I looked for a crystal with a volume per atom of 27.04 Å³, within 0.80 Å³, among 11 crystals that contain indium, working through them one at a time with MACE-MPA-0 in MACE 0.3.16.

The mean atomic mass, which did not need calculating, is given for each candidate in the table below.

\begin{tabular}{lr}
\hline
candidate & mean atomic mass (u) \\
\hline
InTlBi2 (P4/mmm) & 184.3 \\
ScGa2InN4 (P2/m) & 44.4 \\
Al2GaIn3Sb6 (P31m) & 99.9 \\
InFe3C (Pm-3m) & 58.9 \\
In3Sn (Pmmn) & 115.8 \\
In3NiPd (P3m1) & 101.9 \\
ScInO3 (P-3m1) & 41.6 \\
GaInSbN (R3m) & 80.1 \\
In7Cu2Ag2Au (P2) & 112.0 \\
GaIn3As3N (Pmm2) & 81.6 \\
AlIn2BN4 (Pm) & 40.4 \\
\hline
\end{tabular}

For crystals that contain indium, earlier results show the mean atomic mass and volume per atom mostly rise together: where the mean atomic mass is higher, the volume per atom is mostly larger as well. That guided the choice.

The first candidate was ScGa2InN4, with a volume per atom of 10.97 Å³. Being too low, the result pointed to a crystal with a higher mean atomic mass. That was In3Sn, at 115.8 u, with a result of 27.49 Å³. That makes this crystal the one being looked for, and the search stops here.